# Tuning the volume per atom of NaBiS2 (P4/mmm) by pressure

At what pressure does NaBiS2 (P4/mmm) have a volume per atom of 21.54 Å³, within 0.06 Å³? Calculations with PBEsol in VASP 6.6.1 answer this. Runs exist for 0, 1, 2, 3 and 4 GPa only.

Starting at 0 GPa yields 22.37 Å³. So far the result is too high, and pressure lowers the volume per atom. The search therefore moves to 1 GPa, which gives 22.02 Å³. A straight line through the last two runs reaches the target at about 2.4 GPa. The nearest available setting is 2 GPa, which gives 21.71 Å³. Drawing a straight line through the two latest results puts the target near 2.5 GPa. At 3 GPa, the nearest setting, the result is 21.41 Å³. No setting meets the target. Neighbouring settings 2 GPa and 3 GPa give results on either side of 21.54 Å³, both outside the tolerance. Of the two, 3 GPa comes closest with 21.41 Å³, and a linear interpolation places the target at about 2.6 GPa.